Formation energy among crystals that contain gallium

The question addressed here is which of 12 crystals that contain gallium has a formation energy of -0.55 eV/atom, within 0.09 eV/atom. The formation energy is calculated for one candidate at a time with PBEsol in Quantum ESPRESSO.

For each candidate the volume per atom is known from prior calculations, as set out below.

```json
[
  {"candidate": "AlGa3SbPN2", "structure": "Cm", "volume per atom (Å³)": 17.22},
  {"candidate": "AlGa7As5P3", "structure": "Pm", "volume per atom (Å³)": 21.71},
  {"candidate": "Sr3NbGaO7", "structure": "I4mm", "volume per atom (Å³)": 13.38},
  {"candidate": "GaCuPt", "structure": "half-Heusler", "volume per atom (Å³)": 15.41},
  {"candidate": "AlGa3AsP3", "structure": "R3m", "volume per atom (Å³)": 20.81},
  {"candidate": "ScGa2InO6", "structure": "P3m1", "volume per atom (Å³)": 11.51},
  {"candidate": "AlGa2InO6", "structure": "P-3m1", "volume per atom (Å³)": 10.68},
  {"candidate": "Y2ScGaN4", "structure": "R-3m", "volume per atom (Å³)": 12.26},
  {"candidate": "LiGa2Ir", "structure": "Heusler", "volume per atom (Å³)": 13.57},
  {"candidate": "YGa2InO6", "structure": "P-3m1", "volume per atom (Å³)": 11.90},
  {"candidate": "GaIn3", "structure": "Fm-3m", "volume per atom (Å³)": 23.88},
  {"candidate": "Ga4SbAs2P", "structure": "Pmm2", "volume per atom (Å³)": 23.34}
]
```

In crystals that contain gallium, a larger volume per atom has usually been associated with a higher formation energy. This observation, limited to crystals that contain gallium, guides the order in which candidates are examined.

1. The search begins with AlGa7As5P3, for which the calculation gives -0.36 eV/atom.
2. Since the value exceeds the target, the search turns to a crystal with a smaller volume per atom, namely AlGa3AsP3 (20.81 Å³). The result is -0.41 eV/atom.
3. A linear estimate from the last two results puts the target near a volume per atom of 18.29 Å³. Of the candidates still available, AlGa3SbPN2, at 17.22 Å³, is closest, and its calculation yields -0.18 eV/atom.
4. Against the expectation from the rule of thumb, AlGa3SbPN2 gives a value further from the target. The volume per atom is therefore not the sole factor, and the search proceeds. As the result is too high, GaCuPt is chosen next, its volume per atom of 15.41 Å³ being smaller. It produces -0.10 eV/atom.
5. For GaCuPt, the result moved away from the target in spite of the rule of thumb. Evidently the volume per atom is not all that matters, and further candidates are considered. As the result is too high, Sr3NbGaO7 is chosen next, its volume per atom of 13.38 Å³ being smaller. It produces -2.78 eV/atom.
6. A linear estimate based on the last two calculations gives a volume per atom of approximately 15.07 Å³. The search continues with LiGa2Ir, whose volume per atom of 13.57 Å³ is the nearest available, and obtains -0.51 eV/atom.

With this value the search is complete, as this crystal meets the requirement.